**Searching point defects in crystals that contain nitrogen for a target defect formation energy**

Among 16 point defects in crystals that contain nitrogen, you look for a defect formation energy of 6.664 eV, with a tolerance of 0.400 eV. The calculations run one by one in MACE 0.3.16 with MACE-MPA-0+D3(BJ). We start from known values. The next table gives the outward shift of the neighbours of each candidate from earlier work.

| candidate | crystal structure | defect | mean outward shift of neighbours (Å) |
|---|---|---|---|
| Ga5As3N2 | Imm2 | Ga vacancy (next to 4 As), cell of 29 atoms | -0.3 |
| Sc3AlN4 | C2/m | Al vacancy, cell of 31 atoms | 0.2 |
| YN | P6_3/mmc | N vacancy, cell of 47 atoms | 0.1 |
| AlB2PN2 | Cm | N vacancy (next to 2 B), cell of 35 atoms | 0.2 |
| GaInN2 | P3m1 | In vacancy, cell of 35 atoms | 0.0 |
| AlGaInN3 | Imm2 | In vacancy, cell of 29 atoms | 0.0 |
| Th2SeN2 | I4/mmm | Se vacancy, cell of 24 atoms | 0.0 |
| Zr4BrN4Cl3 | – | Br-on-Cl antisite (site 2 of 2), sheet, cell of 36 atoms | 0.0 |
| Si3Ge3N8 | Pm | Si vacancy (site 1 of 3), cell of 27 atoms | 0.4 |
| Y2Sc2AlN5 | R3m | Sc vacancy (site 1 of 2), cell of 29 atoms | 0.2 |
| Al4GaIn7N12 | P3m1 | Ga-on-In antisite (site 1 of 3), cell of 24 atoms | -0.2 |
| Sc3InN4 | Pmmm | Sc vacancy (site 2 of 2), cell of 31 atoms | 0.1 |
| Al2Ga3InN6 | P3m1 | N vacancy (site 4 of 6), cell of 35 atoms | -0.1 |
| HfTiN2Cl2 | Pmm2 | Cl vacancy (next to 2 Ti), cell of 23 atoms | 0.1 |
| Zr3Ge3N8 | R-3m | Zr vacancy (6-fold site), cell of 27 atoms | 0.2 |
| AlGa5P3N3 | P3m1 | Ga vacancy (site 3 of 5), cell of 47 atoms | 0.1 |

Earlier results for point defects in crystals that contain nitrogen show that a larger outward shift of the neighbours mostly goes with a higher defect formation energy. We use this to choose the next candidate.

The first candidate is the Br-on-Cl antisite in Zr4BrN4Cl3, and its defect formation energy comes out as 0.334 eV. Since the value falls short of the target, the Si vacancy in Si3Ge3N8 comes next, with a larger outward shift of the neighbours of 0.4 Å. It gives 10.610 eV. Since the value exceeds the target, the Al vacancy in Sc3AlN4 comes next, with a smaller outward shift of the neighbours of 0.2 Å. It gives 6.878 eV. That matches the target of 6.664 eV, and the search ends after three runs.